The question here is at which pressure the mean nearest-neighbour distance of SiC (P3m1) reaches 1.8814 Å, within 0.0007 Å. We answer it with PET-MAD-S 1.6 calculations in UPET 0.3.1. The settings we can run are 0, 1.5, 3 and 4.5 GPa, and those are the only ones available to us.

The first run is at 0 GPa, and it gives 1.8862 Å. The result is too high. It helps to recall that pressure usually brings the atoms closer together. Following that, we try 3 GPa, which gives 1.8773 Å.

Putting a straight line through the last two results puts the target at roughly 1.6 GPa. The closest setting is 1.5 GPa, and there we get 1.8817 Å. That is within the tolerance, and the search stops after three runs.